Searching crystals that contain manganese for a target volume per atom

Out of 9 crystals that contain manganese, we look for one with a volume per atom of 11.31 Å³, within 0.20 Å³, and compute the volume per atom one candidate at a time with PBEsol in VASP 6.6.1. Here is the mean atomic mass for all the candidates, known before we begin:

| candidate | mean atomic mass (u) |
|---|---|
| Mn2AsP (Pmc2_1) | 53.94 |
| Mn2Ni5Pt (Pmmm) | 74.80 |
| Mn6ZnAgCN (P4mm) | 52.89 |
| MnCoNiPd (Pmm2) | 69.75 |
| Mn3ZnGe2 (P6/mmm) | 62.58 |
| Mn2BiAs (P-6m2) | 98.44 |
| LuScMn2O6 (P-3m1) | 42.58 |
| MnPt2Sn (Heusler) | 140.95 |
| TiMnN2 (P6_3/mmc) | 32.70 |

Among crystals that contain manganese, a higher mean atomic mass mostly goes with a larger volume per atom, judging by earlier results. That guides our choice here.

Our first calculation, for TiMnN2, gives a volume per atom of 8.70 Å³.

That lands too low. We choose Mn3ZnGe2, which has a higher mean atomic mass of 62.58 u, and get 14.43 Å³.

A straight line through the last two results aims at a mean atomic mass near 46.31 u. So we run LuScMn2O6, whose mean atomic mass of 42.58 u is the closest left, and get 11.30 Å³.

That is the one we want, so we stop the search after three runs.